### The effective electron mass of crystals that contain carbon and the search for a target value

Which of 9 crystals that contain carbon has an effective electron mass of 1.06 mₑ, within 0.03 mₑ? This is found by calculations with TASK in GPAW 26.7.0, one candidate at a time. Relaxation of the structures was done beforehand, with PBE.

The minimum direct gap of each candidate is known from earlier calculations. The values are listed below.

| candidate | minimum direct gap (eV) |
|---|---|
| Si3PbC4 (P3m1) | 1.463 |
| SiC (P6_3mc) | 4.196 |
| SiSnC2 (P3m1) | 2.546 |
| SrCN2 (R-3m) | 5.931 |
| GeSiC2 (P3m1) | 3.917 |
| SiC (P3m1) | 3.669 |
| SiPbC2 (P3m1) | 0.513 |
| SnC (P3m1) | 1.177 |
| MgCN2 (R-3m) | 6.351 |

For crystals that contain carbon, earlier results indicate that minimum direct gap and effective electron mass mostly rise together. The candidates are chosen with this in mind.

The search begins with GeSiC2. It gives 0.31 mₑ. The value is too low. The next candidate, MgCN2, has a larger minimum direct gap (6.351 eV). For it, 1.06 mₑ is obtained. The crystal sought has therefore been found.